**Pressure as a control on the density of VMo4Si10 (I4/mmm)**

This search targets a density of 6.14 g/cm³, within 0.01 g/cm³, for VMo4Si10 (I4/mmm). The variable is the pressure, and PBEsol calculations in Quantum ESPRESSO 7.5 supply each value. Only the settings 0, 2.5, 5 and 7.5 GPa enter the calculations, so the answer must come from among them.

At 5 GPa, the first calculation yields 6.18 g/cm³.

The value so far is too high. Since pressure raises the density, the search moves to 0 GPa, which gives 6.04 g/cm³.

Drawing a straight line through the two latest results puts the target near 3.6 GPa. At 2.5 GPa, the closest setting on offer, the result is 6.12 g/cm³.

The neighbouring settings 2.5 GPa and 5 GPa give results on either side of 6.14 g/cm³, but neither falls within the tolerance. The closer of the two is 2.5 GPa, with 6.12 g/cm³. A straight line between the two results reaches the target at about 3.3 GPa.

The runs discussed above appear in order in the following table.

```
pressure (GPa)  density (g/cm³)
5                          6.18
0                          6.04
2.5                        6.12
```